Searching crystals that contain tellurium for a crystal with a target Fermi velocity

Goal: a Fermi velocity of 6.06 ×10⁵ m/s (tolerance 0.20 ×10⁵ m/s) among 10 crystals that contain tellurium. Method: PBE in Elk, one candidate per run. All structures used here had first been relaxed with PBEsol. Below, each candidate is shown with its mean atomic mass, known in advance.

```
candidate  structure  mean atomic mass (u)
ScTe       NiAs type                 86.28
CeTe       rock salt                133.86
FeTe       rock salt                 91.72
BiTe            R-3m                168.29
FeTe       NiAs type                 91.72
RhTe2      CdI2 type                119.37
PdTe       NiAs type                117.01
CoTe       NiAs type                 93.27
LaTe       rock salt                133.25
ZnTe       NiAs type                 96.49
```

Earlier results for crystals that contain tellurium link the two properties: a higher mean atomic mass mostly means a higher Fermi velocity. I pick the candidate accordingly.

I started with LaTe and obtained 6.34 ×10⁵ m/s.

Since the value exceeds the target, I took RhTe2, whose mean atomic mass is lower at 119.37 u. The result was 6.50 ×10⁵ m/s.

Contrary to the rule of thumb, RhTe2 lies further from the target. The mean atomic mass is evidently not all that counts, and I went on with further candidates. To bring the value down, I picked PdTe, with a lower mean atomic mass (117.01 u), and got 6.02 ×10⁵ m/s.

That matches the target of 6.06 ×10⁵ m/s within the tolerance, so this is the crystal I was after.